## Finding a crystal with a given electron affinity among films that contain gallium

The question here is which of 14 films that contain gallium has an electron affinity of 4.4 eV, within 0.1 eV. The electron affinity is calculated with PBE in Quantum ESPRESSO, one candidate at a time.

For each candidate, the band gap from earlier calculations is as follows.

\begin{tabular}{lrrr}
\hline
candidate & crystal structure & film & band gap (eV) \\
\hline
GaInS3(010) & Cm & 7.7 Å & 1.92 \\
AlGaO3(0001) & R-3 & 4.5 Å & 2.72 \\
AlGaPN(11-20) & P3m1 & 5.2 Å & 1.30 \\
GaP(11-20) & wurtzite & 9.7 Å & 1.60 \\
GaInAs2(11-20) & R3m & 4.2 Å & 1.52 \\
GaAgSbCl(11-20) & R3m & 8.7 Å & 1.49 \\
GaBPN(11-20) & R3m & 4.8 Å & 0.48 \\
Al2Ga3AsP4(100) & Imm2 & 5.9 Å & 0.53 \\
AlGa2As3(11-20) & P3m1 & 8.1 Å & 1.11 \\
AlGaB2N4(11-20) & P3m1 & 5.8 Å & 2.06 \\
Al2GaAs2N(100) & Imm2 & 7.6 Å & 1.34 \\
GaAlSb2(11-20) & R3m & 4.4 Å & 1.17 \\
AlGa2P2N(010) & – & 7 Å, P at the surface & 1.74 \\
GaAl3N4(11-20) & R-3m & 5.8 Å & 0.27 \\
\hline
\end{tabular}

Among films that contain gallium, a larger band gap has mostly gone with a smaller electron affinity in earlier results. We use this to pick the next candidate.

We start with AlGaB2N4(11-20). Its electron affinity is 3.0 eV.

Since the value falls short of the target, GaAl3N4(11-20) was taken next because of its smaller band gap of 0.27 eV. The result is 4.4 eV.

The search therefore ends with this crystal.